**Finding a crystal with a wanted electron affinity among films with (11-20) faces**

Which of 14 films with (11-20) faces has an electron affinity of 4.109 eV, within 0.050 eV? To find out, I calculated the electron affinity of the candidates one at a time with PBE in GPAW 26.7.0. The crystal structures had been relaxed beforehand with PBEsol. Earlier calculations provide the band gap for all of the candidates, which I list here.

```
candidate            crystal structure                     film  band gap (eV)
MgHg2SeS2(11-20)                  P3m1                    4.2 Å           2.47
GaAlP2(11-20)                      R3m                    5.8 Å           0.45
LiScTe2(11-20)                     R3m                    6.9 Å           1.04
NaBiSe2(11-20)                     R3m                    4.9 Å           1.45
Ga2AsN(11-20)                     P3m1                    5.4 Å           0.58
LiScS2(11-20)                    P-6m2                    8.7 Å           1.60
NaTlF2(11-20)                     R-3m                    7.0 Å           3.11
Ga2AsP(11-20)                      R3m                    3.9 Å           1.72
InBP2(11-20)                      P3m1                    7.2 Å           0.58
SnPbTeSe(11-20)                    R3m                    6.6 Å           0.36
Mg5Si5Bi2As8(11-20)                  –  10 Å, Bi at the surface           0.26
HgZnTe2(11-20)                     R3m                    8.9 Å           1.19
Si2GeSn(11-20)                    P3m1          8.1 Å, H-capped           1.45
HgS(11-20)                    wurtzite                    4.2 Å           1.51
```

In earlier results for films with (11-20) faces, the band gaps and electron affinities mostly move in opposite directions, a larger band gap going with a smaller electron affinity. I used this when choosing among the candidates.

The first candidate was Ga2AsP(11-20), for which the electron affinity came out as 3.670 eV.

As the value was too low, I moved to HgZnTe2(11-20), whose band gap of 1.19 eV is smaller. It gave 3.816 eV.

This value is too low. A smaller band gap was called for, so I chose LiScTe2(11-20), at 1.04 eV, which gave 4.067 eV.

This crystal is therefore the one sought, found after three runs.